We want to find the biaxial strain in the (100) plane at which SiO2 (Pccn) has a minimum direct gap of 5.561 eV, to within 0.006 eV, using PBEsol in VASP. Runs are only possible at the following settings: -0.8, 0, +0.8 and +1.6 %.

Starting from 0 %, the result is 5.549 eV.

That is below the target. To see which way the value moves, we also ran at −0.8 % and obtained 5.580 eV.

We have to stop here without a match. The settings −0.8 % and 0 % sit next to each other, and their results bracket the target of 5.561 eV, but both miss it by more than the tolerance allows. The better one is 0 %, at 5.549 eV, and a straight line between them crosses the target near −0.31 %.